The aim is to find the biaxial strain in its plane at which GaTlS2 (single layer) has a mean nearest-neighbour distance of 2.437 Å, to within 0.001 Å. Calculations were performed with LDA using GPAW. Results exist for the settings -1, 0, +1 and +2 % only. Intermediate settings were not computed.

At 0 %, the initial calculation yields 2.446 Å.

As stretching a crystal usually moves its atoms apart, and the value obtained so far was too high, the search continued with -1 %. The result was 2.437 Å.

This is within the tolerance, and the search ends here.